### Finding the share of Ag replaced by Cu that gives AgBr (zinc blende) a chosen lattice parameter a

At what share of Ag replaced by Cu does the lattice parameter a of AgBr (zinc blende) reach 6.13 Å, within 0.03 Å? We answer this with calculations using PBEsol in the unnamed code. Only the following settings are available for runs: 0, 25, 75 and 100 %.

Starting at 100 %, we find 5.58 Å. An initial calculation at the limit of the range gave a value below the target. Only settings in one direction are therefore left, and 25 % follows with 5.99 Å. The last step went the right way but not far enough, so we go further, to 0 %. This gives 6.14 Å. That is within the tolerance, and the search is complete. Between the runs, interpolation puts the exact target of 6.13 Å at about 1.7 %.